Finding the biaxial strain in the (0001) plane at which Pb3TeSe2 (P-3m1) reaches the wanted in-plane stress

Goal: the biaxial strain in the (0001) plane at which the in-plane stress of Pb3TeSe2 (P-3m1) reaches 1.00 GPa, within 0.10 GPa. Calculations with PW91 in VASP 6.6.1 answer this. Calculations can be run at -1.5, -0.75, +0.75 and +1.5 % and at no other settings.

Run 1 at -0.75 % gives -0.51 GPa.

It is known that more stretching needs more tensile stress. With the value too low, the next setting is +0.75 %, and it gives 0.49 GPa.

The last two runs, joined by a straight line, point to about +1.52 %. The nearest setting available is +1.5 %, which gives 0.96 GPa.

This is close enough to the target, and the search ends after three runs.